The target is a minimum direct gap of 1.615 eV for Cs2TlBiBr6 (Fm-3m), with a tolerance of 0.020 eV. The setting varied is the biaxial strain in the (001) plane. Each run uses PBEsol in SIESTA. The crystal structures were relaxed beforehand with PBE. Only the settings -2.25, -1.5, -0.75 and 0 % were available for the runs.

We begin at -2.25 %. The result is 1.387 eV. Since the first setting lies at one end of the range, a result that is too low leaves only one side open. The search moves to -0.75 %. This run gives 1.583 eV. The target has not yet been reached in this direction. We go on to 0 %. The result is 1.670 eV. Neither -0.75 % nor 0 % gives a result within the tolerance. Their results lie on opposite sides of the target of 1.615 eV. The closest value is 1.583 eV, from -0.75 %. Linear interpolation between them gives approximately -0.47 %.